# Finding the strain along [11-20] under uniaxial stress at which ZnCdTe2 (P3m1) reaches the wanted minimum direct gap

Using PBE in VASP, we search for the strain along [11-20] under uniaxial stress at which the minimum direct gap of ZnCdTe2 (P3m1) equals 0.520 eV within 0.005 eV. At present, runs can be done only at -3, -2, -1 and 0 %.

Starting at 0 % gives 0.619 eV. Result of the first run: too high, at the end of the range of settings. The search therefore continues on the one remaining side, with -2 %, which gives 0.559 eV. By a straight line through the last two points, the target lies near -3.3 %. At -3 %, the closest available, the result is 0.520 eV. That lies within tolerance of the target of 0.520 eV. The search ends after three runs.